**The pressure at which InAg5Sn2 (Pmm2) reaches a target mean nearest-neighbour distance**

The question here is which pressure sets the mean nearest-neighbour distance of InAg5Sn2 (Pmm2) to 2.9062 Å, within 0.0010 Å, and we answer it with SCAN calculations in VASP 6.6.1. Calculations are possible at 0, 1, 2 and 4 GPa and at no intermediate or further settings.

At 0 GPa, the first run yields 2.9289 Å. The value so far is too high. Since pressure usually brings the atoms closer together, the next run moves to 1 GPa, which gives 2.9270 Å. The direction is right, but the step is too short. At 2 GPa, further along, the result is 2.9200 Å. From a linear estimate through the last two runs, the target lies at about 4.0 GPa. The closest setting we can use is 4 GPa, which gives 2.9055 Å. With this value inside the tolerance, no further run is needed.